In this exercise we ask at which biaxial strain in the (10-10) plane the in-plane stress of CaGaAgSb2 (P3m1) reaches -0.230 GPa, within 0.040 GPa. We answer the question with PBEsol calculations in VASP. For this task, the runs have been set up at -1, -0.5, +0.5 and +1 % and at no other settings.

The first calculation, at +1 %, yields 0.495 GPa.
Our current result is too high, and we know that more stretching needs more tensile stress. This tells us which side of the range to search, and the next run, with -0.5 %, gives -0.225 GPa.
That is close enough to the target of -0.230 GPa, and the search stops after two runs.